Finding the pressure that gives CsNb2TlO7 (P4/mmm) a chosen volume per atom

The volume per atom of CsNb2TlO7 (P4/mmm) is to be brought to 15.063 Å³, within 0.060 Å³, by choosing the pressure. PBEsol calculations in VASP are used. Calculations are available only at 0, 2, 4 and 8 GPa.

A first calculation at 0 GPa yields 15.424 Å³. So far the value was too high. The search moved to 2 GPa because pressure lowers the volume per atom. This run gave 15.025 Å³. With 15.025 Å³ at 2 GPa, the target is met. The search used two runs. Interpolating between the runs, exactly 15.063 Å³ corresponds to about 1.81 GPa.